# TaP (I4_1md): matching a target mean nearest-neighbour distance through the strain along [110] under uniaxial stress

We searched for the strain along [110] under uniaxial stress at which TaP (I4_1md) had a mean nearest-neighbour distance of 2.538 Å, allowing a deviation of 0.001 Å. All runs used LAK in VASP. We restricted ourselves to -0.8, 0, +0.8 and +1.6 %, because no calculations could be carried out at any other setting.

At 0 %, the first calculation gave 2.544 Å.

We were too high at this stage. Since stretching a crystal usually moves its atoms apart, we moved to -0.8 %, on the side that should correct this. That run gave 2.537 Å.

That result fell within the tolerance of the target, and we ended the search after two runs.

If we interpolated between our runs, exactly 2.538 Å would come at about -0.686 %.